This search looks for a crystal with a Grüneisen parameter of 1.30, within 0.01, among 8 crystals that contain potassium. Each candidate in turn gets a PBE calculation in Quantum ESPRESSO. The table below collects the Debye temperature of the candidates from earlier calculations.

```json
[
  {"candidate": "RbKMg2F6", "structure": "Fm-3m", "elastic Debye temperature (K)": 479.41},
  {"candidate": "K2O", "structure": "antifluorite", "elastic Debye temperature (K)": 275.87},
  {"candidate": "KF", "structure": "rock salt", "elastic Debye temperature (K)": 322.57},
  {"candidate": "KI", "structure": "rock salt", "elastic Debye temperature (K)": 128.71},
  {"candidate": "KMgF3", "structure": "cubic perovskite", "elastic Debye temperature (K)": 527.33},
  {"candidate": "KCl", "structure": "rock salt", "elastic Debye temperature (K)": 230.82},
  {"candidate": "KMgH3", "structure": "cubic perovskite", "elastic Debye temperature (K)": 600.85},
  {"candidate": "RbKCl2", "structure": "P4/mmm", "elastic Debye temperature (K)": 192.81}
]
```

The search draws on earlier results for crystals that contain potassium, which show that a higher Debye temperature mostly comes with a smaller Grüneisen parameter.

1. The search begins with RbKCl2. Its Grüneisen parameter comes out at 1.67.
2. Since the value is too high, the next choice is KMgF3, with a higher Debye temperature of 527.33 K. The calculation returns 1.44.
3. The result lies above the target. We move to a higher Debye temperature and take KMgH3 (600.85 K), which yields 1.11.

The search closes without a result after three runs. To reach 1.30, the crystal needs Debye temperature between 527.33 K and 600.85 K, according to the results so far and the search rule. The untried candidates all fall outside that range. Of the computed crystals, KMgF3 gives the closest value, 1.44.